We want the biaxial strain in its plane at which Sr2CuI2O2 (single layer) has a mean nearest-neighbour distance of 2.526 Å, to within 0.001 Å, and we find it with PET-OMAD-S calculations in UPET 0.3.1. The possible settings are -1, -0.5, 0, +0.5 and +1 %. Runs at other values are not an option.

The search opens at 0 %, with a result of 2.540 Å.

With the current value too high, we can use a simple physical fact. Stretching a crystal usually moves its atoms apart. Following this, the search moves to -1 % and obtains 2.526 Å. That is within the tolerance, so the search ends here after two runs.